At which biaxial strain in the (001) plane does the density of ZrTi2MoC4 (C2/m) come to 6.25 g/cm³, within 0.01 g/cm³? Runs with r2SCAN in VASP were made to find out. No runs were possible between or beyond the listed settings, which were 0, +0.75, +1.5 and +2.25 %.

The search began at 0 %, which gave 6.32 g/cm³.

The next setting, +1.5 %, was chosen on the side indicated by the fact that stretching a crystal usually lowers its density, as the value so far was too high. It gave 6.18 g/cm³.

A linear estimate from the last two runs put the target at about +0.75 %. The run was made at +0.75 %, the nearest available, and gave 6.25 g/cm³.

This was close enough to 6.25 g/cm³, and the search was closed after three runs.